**SiO2 (C2): setting minimum direct gap by biaxial strain in the (001) plane**

SiO2 (C2): the biaxial strain in the (001) plane that gives a minimum direct gap of 5.70 eV within 0.01 eV is sought. Each run uses PBE in VASP. Before this step, each structure was relaxed with PBEsol. The available settings are -2, -1, 0, +1 and +2 %, and no others can be run.

The first calculation, at 0 %, returns 5.73 eV. Too high, and the direction is not yet known. Second run at +1 %: 5.70 eV. Close enough to the target of 5.70 eV. Search finished.